Tuning the change in volume per atom of CaMg2HgO4 (R3m) through the pressure

We want to know the pressure for which the change in volume per atom of CaMg2HgO4 (R3m) comes to −10.188 % within 0.400 %. Calculations with PBE+D3(BJ), carried out in the unnamed plane-wave code, will tell us. For this task, the runs have been set up at 5, 10, 15 and 20 GPa and at no other settings.

A first run at 20 GPa gives a value of −11.085 %. Run one took an extreme setting and fell short. Settings on one side are all that is left. Trying 15 GPa gives −8.878 %. Since 15 GPa and 20 GPa are neighbouring settings and neither of their results comes within the tolerance of the target, there is nothing left to try, even though the target of −10.188 % lies between them. We therefore record 20 GPa, with −11.085 %, as the closest setting, and note that linear interpolation puts the target at about 18.0 GPa.